We search 12 crystals that contain aluminium for one with a maximum zone-centre phonon frequency without LO shift of 427.29 cm⁻¹ within 20.00 cm⁻¹, calculating the maximum zone-centre phonon frequency without LO shift with MACE-MPA-0 in MACE for one candidate at a time. We collect the mean nearest-neighbour distance of the candidates, taken from earlier calculations, in the following table.

```
candidate,structure,mean nearest-neighbour distance (Å)
AlAgSnTe4,I-4,2.71
TaAl3Ru2,P4mm,2.59
AlGa2BN4,P3m1,1.79
LuHfAlO5,Amm2,1.99
AlBiAsP,P3m1,2.54
AlGaSe3,R-3,2.49
Eu2ZnAl3,R-3m,3.00
Al3Ga3As4N2,P3m1,2.21
Al4AsPO3,P-6m2,2.21
Al5Cu,Amm2,2.71
Al2In3P5,Imm2,2.45
TaAlPt2,P4/mmm,2.68
```

For crystals that contain aluminium, earlier results link a larger mean nearest-neighbour distance to a lower maximum zone-centre phonon frequency without LO shift in most cases, which directs the search.

A first calculation for AlBiAsP gives 389.00 cm⁻¹.

The value falls short of the target, and we choose AlGaSe3, whose mean nearest-neighbour distance is smaller at 2.49 Å. It gives 267.66 cm⁻¹.

Contrary to the rule of thumb, AlGaSe3 lands further from the target, which shows that mean nearest-neighbour distance is not all that counts. The search goes on. Being below the target, this points to a crystal with a smaller mean nearest-neighbour distance, and Al3Ga3As4N2, at 2.21 Å, yields 602.09 cm⁻¹.

The last two results place the target at a mean nearest-neighbour distance of about 2.36 Å on a straight line. Nearest among the remaining crystals is Al2In3P5 (2.45 Å), which gave 414.03 cm⁻¹.

With this result, the search finds the crystal that matches the target of 427.29 cm⁻¹.